The aim here is a band gap of 2.87 eV for Y3Si6N11 (P4bm), to within 0.01 eV, by adjusting the biaxial strain in the (001) plane. Each trial is a calculation with PBEsol in Quantum ESPRESSO. It helps to keep in mind that the calculations cover just -1.5, 0, +1.5 and +3 %, and nothing beyond these settings.

A first calculation at 0 % yields 3.02 eV. That is too high, and a single run does not show which way to move, so a second run is made at −1.5 %. It gives 3.03 eV. Moving in that direction did not help, so we try +1.5 % on the opposite side and obtain 2.98 eV. The last step went the right way but not far enough, so the next run is at +3 %, further on. It gives 2.88 eV. The target of 2.87 eV has now been reached closely enough, and the search finishes after four runs.